# The volume per atom of Li2InSn (Heusler) as a function of pressure

For Li2InSn (Heusler), the pressure is sought at which the volume per atom comes to 16.3 Å³, with a tolerance of 0.1 Å³. Each run uses PET-OMAD-S as implemented in UPET 0.3.1. The available runs are restricted to the settings 0, 2, 4, 6 and 8 GPa.

Starting at 0 GPa, the calculation returns 19.0 Å³. The last value was too high. Because pressure lowers the volume per atom, the search continued at 4 GPa, where the value is 17.4 Å³. A linear estimate from the last two runs places the target near 6.7 GPa. The closest setting available, 6 GPa, yields 16.8 Å³. A straight line through the last two runs reaches the target at about 7.7 GPa. The nearest available setting is 8 GPa, which gives 16.3 Å³. The value is within the tolerance of the target, so the search stops here, after four runs in total.